**Target density of states near the Fermi level of ZrHfCo4Si4 (Cmmm) reached through the share of Si replaced by Ge**

Calculations with PBEsol in VASP 6.6.1 are used to find the share of Si replaced by Ge at which ZrHfCo4Si4 (Cmmm) has a density of states near the Fermi level of 0.612 states/eV per atom, to within 0.007 states/eV per atom. No settings other than 0, 25, 50, 75 and 100 % were considered in the runs.

Starting at 50 %, a value of 0.626 states/eV per atom is obtained. Too high a value is obtained, so a second run is made at 0 % to establish the direction. The result is 0.560 states/eV per atom. As the target falls between the values obtained at 0 % and 50 %, 25 % is chosen next, lying between them. The result is 0.592 states/eV per atom. The results for the neighbouring settings 25 % and 50 % bracket the target of 0.612 states/eV per atom, and no setting in between is available. Neither is within the tolerance. 50 % is closest, with 0.626 states/eV per atom. By linear interpolation the target corresponds to about 40 %.